### The lattice parameter b of Pt2SiGe (Pmn2_1) as a function of pressure

Using PBE in VASP, we look for the pressure at which Pt2SiGe (Pmn2_1) reaches a lattice parameter b of 5.591 Å, allowing a deviation of 0.010 Å. The calculations can only be run at the following settings: 0, 5, 10 and 20 GPa.

A first calculation at 5 GPa yields 5.740 Å.

As pressure usually shortens the lattice parameters, and the present value is too high, the search moves towards 20 GPa. With this setting we obtain 5.598 Å.

The result therefore meets the target of 5.591 Å within the tolerance, and we end the search.